The question: which of 10 crystals that contain cadmium has an effective electron mass of 0.20 mₑ, within 0.01 mₑ? The effective electron mass is calculated with PBEsol in SIESTA, for one candidate at a time. Before these calculations, each crystal structure had been relaxed with PBE.

Below is the band gap for each candidate. These values come from earlier calculations.

```
candidate          band gap (eV)
ZnCd4Te5 (Imm2)             0.61
BaCdSn2O6 (R3)              1.13
MgZnCd2Se4 (Pm)             1.02
ZnBeCd2Se4 (Pm)             0.92
MnCd3S4 (Amm2)              0.66
Zn2Ga2CdO6 (R3m)            0.42
Zn4CdSe5 (I-4m2)            0.99
Zn7CdTeSe3S4 (Pm)           0.68
CdSi2SnO7 (C2)              2.44
MgCdSn2O6 (R3)              1.44
```

Earlier work on crystals that contain cadmium helps here. In those crystals, the effective electron mass mostly rises as the band gap rises. So we pick candidates accordingly. Start with CdSi2SnO7. The calculated effective electron mass is 0.35 mₑ. This is above the target. Next comes BaCdSn2O6, whose band gap is smaller: 1.13 eV. It gives 0.20 mₑ. This is the crystal we were looking for.